Among 11 crystals that contain nitrogen, we look for an effective electron mass of 0.175 mₑ, allowing a tolerance of 0.010 mₑ. The effective electron mass is computed with WC in SIESTA, one candidate at a time. Prior to these calculations, the structures were relaxed with PBEsol.

Earlier calculations provide the minimum direct gap for every candidate. These values are collected below.

| candidate | structure | minimum direct gap (eV) |
|---|---|---|
| YScInN3 | Imm2 | 1.45 |
| Si3N4 | P6_3/m | 4.30 |
| Sc3InN4 | R-3m | 1.61 |
| AlB4N5 | R3m | 3.78 |
| GaAlN2 | P3m1 | 2.80 |
| Sc3Ga2N5 | C2/m | 1.45 |
| Ti2N2O | Cmc2_1 | 2.15 |
| Y2ScInN4 | R3m | 1.43 |
| Si2GeSn3N8 | Imm2 | 0.85 |
| Si2N2O | Cmc2_1 | 5.09 |
| Y2GaN3 | P3m1 | 1.43 |

Among crystals that contain nitrogen, a larger minimum direct gap has mostly gone together with a larger effective electron mass in earlier results, and the choice of candidates is guided by this.

Starting with Y2ScInN4, we obtain an effective electron mass of 0.354 mₑ. With the result above the target, we continue with Si2GeSn3N8, whose minimum direct gap is smaller at 0.85 eV. It gives 0.178 mₑ. This crystal matches the target of 0.175 mₑ within the tolerance and is the one that was looked for.